At which biaxial strain in the (001) plane does the volume per atom of MnCd2Cu (P4/mmm) reach 17.297 Å³, within 0.020 Å³? Calculations with MACE-MPA-0 in MACE 0.3.16 answer this. Runs could be performed at -2.4, -1.2, 0, +1.2 and +2.4 % and at no other settings.

Starting at 0 %, the value obtained is 17.187 Å³. Here the value was too low, and stretching a crystal usually gives it more volume. The next setting chosen on that basis was +1.2 %, giving 17.308 Å³. That result is within the tolerance, and no further runs were needed.